Screening of films with (001) faces that contain fluorine for a target electron affinity

Calculations with PBEsol in the unnamed code are used to find, among 8 films with (001) faces that contain fluorine, a crystal whose electron affinity equals 7.5 eV to within 0.2 eV. Only one candidate is calculated at a time.

Earlier calculations provide the mean nearest-neighbour distance of every candidate, as summarised in the table below.

| candidate | crystal structure | film | mean nearest-neighbour distance (Å) |
|---|---|---|---|
| NaMgF3(001) | Pnma | 8.0 Å | 2.01 |
| Sr10Br2N5F3(001) | – | 13 Å, Br at the surface | 2.57 |
| KF(001) | rock salt | 15.9 Å | 2.63 |
| LiAgF4(001) | P2_1/c | 8.1 Å | 1.86 |
| LiCu2F5(001) | Cmcm | 4.9 Å | 1.87 |
| SrGeF6(001) | Fm-3m | 12.6 Å | 1.87 |
| Sr10N5Cl2F3(001) | – | 13 Å, Cl at the surface | 2.56 |
| Sr2NF(001) | Fd-3m | 7.9 Å | 2.53 |

In earlier results for films with (001) faces that contain fluorine, the mean nearest-neighbour distance and the electron affinity mostly change in opposite directions. This relation, limited to films with (001) faces that contain fluorine, served as a guide in the search. Starting with SrGeF6(001), a value of 3.0 eV is obtained. Since the value is too low, the search moves to a smaller mean nearest-neighbour distance. For LiAgF4(001), with 1.86 Å, 7.6 eV is obtained. As this value lies within the tolerance of the target, the search among the crystals was concluded with this candidate.